## Searching crystals that contain gallium for a target elastic constant C13

Among 14 crystals that contain gallium, the one with an elastic constant C13 of 101 GPa, within 5 GPa, is sought. The elastic constant C13 is calculated for one candidate at a time, with PBEsol in the unnamed plane-wave code.

Values of mean nearest-neighbour distance from earlier calculations are available for all candidates. They are shown here.

```
candidate	structure	mean nearest-neighbour distance (Å)
GaIn5P6	P3m1	2.495
Ga3AsN2	I-4m2	2.066
Ga2In5As7	R3m	2.555
GaIn6As7	R3	2.570
GaIn6Sb7	R3	2.760
ScGa3C3	P6_3/mmc	2.081
Ga7In	I4/mmm	2.880
GaIn5Sb6	P3m1	2.778
Ga2In5Sb7	R3m	2.748
Sc2AlGaN4	I-4	1.962
Ga2In5N7	R3m	2.061
GaIn6P7	R3	2.478
Zn2GaPN4	I-4	1.787
Ba2NbGaO6	P4/mmm	2.134
```

It has been found for crystals that contain gallium that, where the mean nearest-neighbour distance is larger, the elastic constant C13 is mostly lower. This guides the search.

For Sc2AlGaN4, taken first, an elastic constant C13 of 150 GPa is found. Too high a value is found. Next comes GaIn6P7, whose mean nearest-neighbour distance is larger, at 2.478 Å. The result is 39 GPa. By a linear estimate, a mean nearest-neighbour distance of about 2.190 Å is needed. The closest remaining candidate is Ba2NbGaO6 (2.134 Å). The result is 100 GPa. The target of 101 GPa is met by this crystal. The search stops here.